Question: at which biaxial strain in the (001) plane does the in-plane stress of RuO2 (rutile) reach -8.030 GPa, within 0.700 GPa? Calculations with GFN1-xTB in tblite are used to find out. We can set up runs at -2.4, -1.2, +1.2 and +2.4 % and at no other setting.

First run at +2.4 %: 5.965 GPa.

Current value too high. As more stretching needs more tensile stress, -1.2 % is the setting to try now. It gives -3.713 GPa.

A straight line through the last two runs reaches the target at about -2.8 %. The nearest available setting is -2.4 %, which gives -7.910 GPa.

Target reached, and the search ends after three runs.